The aim is to find the biaxial strain in the (001) plane at which Ga2In2Te3Se (Fmm2) has a mean nearest-neighbour distance of 2.76 Å, to within 0.01 Å. Calculations were carried out with PBE in CP2K. The setting may take the values -1.2, 0, +1.2 and +2.4 % and no others.

A first calculation at 0 % gives a value of 2.78 Å. So far the value is too high. It is known that stretching a crystal usually moves its atoms apart. The search therefore continues with -1.2 %, and the result is 2.76 Å. This value meets the target within the tolerance, and the search is therefore complete.